Finding a crystal with a given net spin moment per atom among films that contain manganese

Our task is to find, among 14 films that contain manganese, a crystal with a net spin moment per atom of 0.79 μB, within 0.08 μB. Each candidate is calculated in turn with r2SCAN, using VASP. Before these calculations were made, the crystal structures had been relaxed with a different method, PBEsol.

Earlier calculations provide the density of states near the Fermi level for each of the candidates, and we collect these values in the table that follows.

| candidate | crystal structure | film | DOS within 0.2 eV of the Fermi level (states/eV per atom) |
|---|---|---|---|
| MnAl(101) | P4/mmm | 6.4 Å | 0.6 |
| MnFe3NiPt(110) | P4mm | 5.4 Å | 0.7 |
| Mn2AlW(110) | Heusler | 8.3 Å | 0.5 |
| MnFeNiPd(110) | P4mm | 7.6 Å | 0.5 |
| MgMn2GaGe2(100) | – | 8 Å, Ga at the surface | 0.6 |
| Mn2Ga5(100) | P4/mbm | 4.3 Å | 0.6 |
| Mn3Ga(10-10) | – | 9 Å, Ga at the surface | 0.8 |
| Li2Mn(0001) | – | 15 Å, Mn at the surface | 0.6 |
| Mn2Fe5Co3(110) | – | 10 Å, Mn at the surface | 0.6 |
| SrMn2P2(11-20) | P-3m1 | 7.5 Å | 0.6 |
| CaMnSn(100) | P4/nmm | 11.1 Å | 0.6 |
| MnFeNi2(001) | – | 8 Å, Mn at the surface | 0.6 |
| MnFe6(100) | C2/m | 4.4 Å | 1.0 |
| MnAs(001) | Pnma | 11.9 Å | 0.5 |

Since earlier results for films that contain manganese mostly pair a higher density of states near the Fermi level with a larger net spin moment per atom, we can use the density of states near the Fermi level to steer the search among these candidates. Our first choice is MnFe6(100), for which we obtain 2.76 μB. This is too high, so a crystal with a lower density of states near the Fermi level is chosen next: MnAl(101), with a density of states near the Fermi level of 0.6 states/eV per atom. It gives 1.50 μB. Since the result is too high, Mn2AlW(110) comes next. Its density of states near the Fermi level of 0.5 states/eV per atom is lower. The calculation gives 0.75 μB. Since this is within the tolerance of the target, this crystal is the one we were looking for.